## Finding the share of Cd replaced by Zn at which Cd5SeS4 (Imm2) reaches the wanted mean nearest-neighbour distance

The task is to find the share of Cd replaced by Zn giving Cd5SeS4 (Imm2) a mean nearest-neighbour distance of 2.4729 Å, to within 0.0100 Å. Runs are done with r2SCAN in VASP 6.6.1. Calculations can be run at 0, 20, 60, 80 and 100 % and at no other settings.

We start at 80 % and obtain 2.3616 Å.

The value is too low, but a single run cannot tell which way to move. At 20 % we get 2.4755 Å.

This is close enough to the target, and the search ends after two runs.